**A target transverse speed of sound among crystals that contain yttrium**

This section searches 16 crystals that contain yttrium for a transverse speed of sound of 2.0 km/s within 0.1 km/s. Each candidate is calculated in turn with PBEsol in the unnamed code. For each candidate, the volume per atom is already known from earlier calculations:

| candidate | volume per atom (Å³) |
|---|---|
| YMnAl (P4/nmm) | 19.72 |
| YGa2InO6 (P-3m1) | 11.91 |
| YScO3 (Pnma) | 12.05 |
| YAlCO (P6_3mc) | 13.20 |
| Y2Si2Se7 (C2/m) | 27.33 |
| YPt3 (Cu3Au type) | 16.77 |
| YHfN2 (R-3m) | 12.62 |
| ThYNi4B4C2 (Cmmm) | 10.92 |
| Y2ScCuAg2O6 (C2) | 14.89 |
| YAs (rock salt) | 23.75 |
| YB2 (P6/mmm) | 11.83 |
| YIn4N5 (I4/mmm) | 12.96 |
| YGaO3 (P6_3cm) | 12.20 |
| YAlO3 (cubic perovskite) | 9.93 |
| Y2ScAg3O6 (C2/m) | 15.24 |
| YNbN2 (P6_3/mmc) | 11.89 |

Earlier results establish a rule that holds for crystals that contain yttrium: as the volume per atom rises, the transverse speed of sound mostly falls. This rule steers the search.

We begin with Y2ScCuAg2O6, which gives 2.5 km/s.

The result is too high. A larger volume per atom points to YPt3, with 16.77 Å³, and the calculation gives 2.3 km/s.

A straight line through the last two results puts the target at a volume per atom of about 19.59 Å³. Of the remaining candidates, YMnAl comes closest, with 19.72 Å³, and gives 2.6 km/s.

With YMnAl, the search moves away from the target instead of toward it, so the volume per atom is not the only factor. Since the result is too high, the next candidate has a larger volume per atom. We choose YAs (23.75 Å³) and obtain 3.1 km/s.

Contrary to the rule of thumb, YAs takes the result further from the target, which shows that the volume per atom is not all that counts. To bring the result down, we take a crystal with a larger volume per atom, namely Y2Si2Se7 at 27.33 Å³. Its result is 2.0 km/s.

The result matches the target within the tolerance, which identifies this crystal as the one sought.